To find which of 11 crystals of three elements reaches a shear modulus of 64 GPa within 3 GPa, the shear modulus is calculated for one candidate after another with PBE in Quantum ESPRESSO 7.5.

From earlier calculations, the mean nearest-neighbour distance values are as follows.

| candidate | structure | mean nearest-neighbour distance (Å) |
|---|---|---|
| Na2HF | P4/mmm | 2.38 |
| AlGa2As3 | Imm2 | 2.48 |
| Sn3PbTe4 | Pm-3m | 3.22 |
| Nb2AsP | Imm2 | 2.57 |
| MgGeN2 | R-3m | 2.10 |
| MgZnO2 | P4/mmm | 2.14 |
| LaIO | P4/nmm | 2.77 |
| AlIn2N3 | P-3m1 | 2.22 |
| HfSiC2 | P-4m2 | 2.01 |
| NaYF4 | R-3m | 2.28 |
| CaAs2O6 | P-31m | 1.93 |

For crystals of three elements, previous results link a larger mean nearest-neighbour distance to a lower shear modulus in most cases, which informs the next choice.

Starting with HfSiC2 gives a shear modulus of 43 GPa.

Since the value is below the target, a candidate with a smaller mean nearest-neighbour distance follows: CaAs2O6, at 1.93 Å. Result: 62 GPa.

It matches the target of 64 GPa. Search complete after two runs.